We seek, among 14 crystals of four elements, one whose mean nearest-neighbour distance is 2.50 Å within 0.04 Å, calculating the mean nearest-neighbour distance of one candidate at a time with MACE-MPA-0 in MACE 0.3.16. Each candidate, with its mean atomic mass, which is already known:

```
candidate,structure,mean atomic mass (u)
Ti5GeSnC5,Cm,40.9
KVCu2Se4,Ama2,66.6
Nb3Ir4WSi4,Pm,112.0
SrCaRu2O6,P4_2/mcm,42.6
KAlSnO4,P31c,35.5
Ga2P3H3O9,P6_3/m,22.3
FeCu2SnSe4,Fmm2,77.2
La2VRuO6,P4/mmm,52.6
Zr2InBiTe2,P-4m2,126.9
CsGaSO,Pmm2,62.7
BaNbAl2O6,I-42m,38.0
InAg5AsO6,P312,63.5
Sr2VSbO6,P4/mmm,44.4
CsPbIBr2,P4/mmm,125.4
```

In earlier results for crystals of four elements, the mean nearest-neighbour distance is mostly larger where the mean atomic mass is higher. This is used to select among the candidates.

Starting with FeCu2SnSe4, the mean nearest-neighbour distance comes out as 2.45 Å.

The result falls short of the target. Next: Nb3Ir4WSi4, whose mean atomic mass is higher (112.0 u). Result: 2.48 Å.

The target is 2.50 Å, and this crystal meets it. Total: two runs.